# A crystal with the wanted maximum instantaneous d-shell moment among crystals of space group P4/nmm

Using PBEsol+DMFT in w2dynamics, we calculate the maximum instantaneous d-shell moment of 10 crystals of space group P4/nmm one by one until one reaches 4.46 μB within 0.09 μB. Before these calculations, all structures had been relaxed with PBEsol. The calculations assume a paramagnet at 600 K. The maximum lasting d-shell moment of each candidate is known from earlier calculations:

| candidate | max. lasting moment of a d shell (μB) |
|---|---|
| KMnSb | 4.67 |
| TiMnCo4Sn2 | 3.55 |
| LaMnPO | 1.45 |
| CsVSb | 1.30 |
| RbMnP | 1.86 |
| CoNiPd4 | 1.89 |
| BaMnAsF | 4.54 |
| MnPbAsF | 4.33 |
| CaMnAsF | 4.35 |
| MnAlGe | 1.80 |

Earlier results show that for crystals of space group P4/nmm the maximum lasting d-shell moment and the maximum instantaneous d-shell moment mostly rise together: a larger maximum lasting d-shell moment, a larger maximum instantaneous d-shell moment. The choice follows this rule.

1. The first calculation, for LaMnPO, gives 2.36 μB.
2. The result is below the target, so the next candidate has a larger maximum lasting d-shell moment. MnPbAsF, at 4.33 μB, gives 4.41 μB.

The target of 4.46 μB is met, and the search ends with this crystal.